### Finding a crystal with a given surface energy among films with (10-10) faces

Among 15 films with (10-10) faces, we looked for a surface energy of 0.53 J/m², within 0.10 J/m². The surface energy was computed with PBEsol in GPAW for one candidate at a time. We list below the mean nearest-neighbour distance of each candidate. The values come from earlier calculations.

```
candidate,crystal structure,film,mean nearest-neighbour distance (Å)
TaVC2(10-10),R-3m,4.4 Å,2.02
NbW2(10-10),CdI2 type,3.9 Å,2.48
ZnCu(10-10),R-3m,6.0 Å,2.49
InCuO2(10-10),R-3m,5.7 Å,1.87
AuS(10-10),wurtzite,9.9 Å,2.37
FeCo(10-10),R-3m,3.6 Å,2.39
Cu(10-10),hcp,6.6 Å,2.47
Nb2CN(10-10),R-3m,3.6 Å,2.05
AlCu(10-10),R-3m,5.6 Å,2.49
MnBi(10-10),NiAs type,7.3 Å,2.74
CsCdBr3(10-10),P6_3/mmc,6.6 Å,2.92
Na2Li4InSb(10-10),R-3m,5.6 Å,2.83
GaAs(10-10),wurtzite,6.9 Å,2.42
Rb2LiRhCl6(10-10),P-3m1,11.9 Å,2.55
Al3NiCu2(10-10),P-3m1,3.6 Å,2.44
```

Among films with (10-10) faces, a larger mean nearest-neighbour distance mostly goes with a lower surface energy, according to earlier results. This trend guided the search.

For ZnCu(10-10), the first candidate, the surface energy is 1.33 J/m². The result exceeds the target. MnBi(10-10), with its larger mean nearest-neighbour distance of 2.74 Å, gives 0.83 J/m². The linear estimate for the mean nearest-neighbour distance is 2.89 Å. Among those left, CsCdBr3(10-10) is closest, at 2.92 Å. Its value is 0.08 J/m². A straight line through the last two results puts the target at a mean nearest-neighbour distance of about 2.81 Å. Of the remaining candidates, Na2Li4InSb(10-10) comes nearest (2.83 Å). It gives 0.52 J/m². This crystal meets the target of 0.53 J/m², and the search ends.